At which biaxial strain in the (11-20) plane does the in-plane stress of TiZnO3 (R-3) come to 6.33 GPa, within a tolerance of 0.70 GPa? This is established through calculations with rigid-ion Morse using LAMMPS 22 Jul 2025. Results can be obtained at -2.4, -1.2, +1.2 and +2.4 %, and at no other settings.

The search begins at −1.2 %, where the result is −4.04 GPa. The result so far is too low. The relation that more stretching needs more tensile stress determines the side on which the search continues, and the calculation at +2.4 % yields 6.31 GPa. The result is therefore close enough to the target of 6.33 GPa, and the search ends after two runs.